The biaxial strain in the (0001) plane at which Zn2SeS (P3m1) reaches a target mean nearest-neighbour distance

At which biaxial strain in the (0001) plane does the mean nearest-neighbour distance of Zn2SeS (P3m1) come to 2.360 Å, within 0.001 Å? We determine this with PET-OMAD-S in UPET 0.3.1. Calculations are possible at -0.5, 0, +0.5 and +1 % and at no intermediate or further settings.

Our first run uses 0 % and returns 2.351 Å. The value so far is too low. Since stretching a crystal usually moves its atoms apart, the next run moves to +1 %, which gives 2.360 Å. This lies within the tolerance of the target, so the search ends.